**Determination of the pressure at which BaS (rock salt) attains a specified lattice parameter a**

This record addresses the following question: at which pressure does the lattice parameter a of BaS (rock salt) reach 6.330 Å, within 0.006 Å? The answer is determined by calculations with MACE-MPA-0 in MACE. The search is restricted to the computed settings, namely 0, 1, 2 and 3 GPa.

A first calculation at 0 GPa gives 6.463 Å. As pressure usually shortens the lattice parameters, and the value obtained so far was too high, the search continued with 1 GPa. The result was 6.416 Å. A straight line through the last two runs reaches the target at about 2.8 GPa. The nearest available setting is 3 GPa, which gives 6.333 Å. As the result falls within the tolerance, the search is complete.

For reference, every run described above is collected in the table below, in chronological order.

| pressure (GPa) | a (Å) |
|---|---|
| 0 | 6.463 |
| 1 | 6.416 |
| 3 | 6.333 |